We sought the pressure at which the volume per atom of LiAu2Sb2 (I4/mmm) reaches 24.32 Å³, within 0.06 Å³, using PET-OMat-S calculations in UPET. Runs can be carried out only at 0, 0.5, 1, 1.5 and 2 GPa, with no intermediate settings.

The first run, at 0 GPa, gives 25.34 Å³. It is known that pressure lowers the volume per atom. As the value reached so far is too high, the search moves to the side this points to, where 0.5 GPa gives 24.97 Å³. The linear estimate based on the last two runs is about 1.38 GPa, and the closest setting that can be used, 1.5 GPa, gives 24.34 Å³. The target is met at 1.5 GPa, where we obtain 24.34 Å³, after a total of three runs.